Exercise: finding a target mean nearest-neighbour distance among crystals of space group I-42d

We search 17 crystals of space group I-42d for a mean nearest-neighbour distance of 2.132 Å, with a tolerance of 0.040 Å, calculating one candidate at a time with PET-OMAD-S in UPET. The mean atomic mass needs no calculation, as it is known for all candidates. It is shown in the table below.

| candidate | mean atomic mass (u) |
|---|---|
| AgInTe2 | 119.5 |
| ScInN2 | 46.9 |
| CuAsN2 | 41.6 |
| CO2 | 14.7 |
| MgGeAs2 | 61.7 |
| CuPN2 | 30.6 |
| CdBi2S4 | 94.1 |
| Ga2SbP | 73.0 |
| MgCdTe2 | 98.0 |
| Hg2TeSe | 151.9 |
| CdSiAs2 | 72.6 |
| CuSbN2 | 53.3 |
| AlAuS2 | 72.0 |
| CuGeP2 | 49.5 |
| SiPbAs2 | 96.3 |
| LiTlSe2 | 92.3 |
| LiBS2 | 20.5 |

For crystals of space group I-42d, previous calculations suggest that the mean atomic mass and the mean nearest-neighbour distance tend to rise together. We choose the next candidate on that basis. First, CuAsN2 is calculated, giving a mean nearest-neighbour distance of 1.899 Å. The value lies below the target, and the next choice is therefore MgGeAs2, with a higher mean atomic mass of 61.7 u. Its result is 2.482 Å. The last two results, joined by a straight line, point to a mean atomic mass near 49.6 u. We therefore try CuGeP2 (49.5 u), the nearest remaining candidate, and obtain 2.258 Å. A linear estimate from the last two results suggests a mean atomic mass of about 42.6 u. Among those left, ScInN2 is nearest, with 46.9 u. Its result is 2.108 Å. This is the crystal we were looking for, so the search stops here.